For CoNiRuSi6 (P3m1), we search for the biaxial strain in the (0001) plane that brings the volume per atom to 13.64 Å³. A result within 0.02 Å³ counts as a match. The method is PET-OMat-S, and the program is UPET. Only the following settings are possible for the runs: -1.5, -0.75, 0, +0.75 and +1.5 %.

We begin with a run at 0 %. It gives 13.79 Å³. The result was too high, so the setting had to change. From physics, stretching a crystal usually gives it more volume. This points to -0.75 %, which gave 13.71 Å³. Fitting a straight line to the last two runs, we expect the target at about -1.41 %. We run at -1.5 %, as close as we can get. The result is 13.64 Å³. This is within the tolerance, and the search is finished.